Density of Co2CuAg (R3m) as a function of biaxial strain in the (0001) plane

The aim is to set the biaxial strain in the (0001) plane so that Co2CuAg (R3m) reaches a density of 8.95 g/cm³, to within 0.02 g/cm³. Calculations with EAM in LAMMPS 22 Jul 2025 are used for this. Bear in mind that the runs are limited to -1, 0, +1 and +2 %.

At 0 %, the starting point, the value is 9.17 g/cm³. The result so far is too high. Physics gives a guide here: stretching a crystal usually lowers its density. Following it, we choose +1 % and obtain 9.06 g/cm³. A straight line through the last two runs reaches the target at about +2.0 %. The nearest setting available is +2 %. It gives 8.96 g/cm³. This is within the tolerance, so the search ends.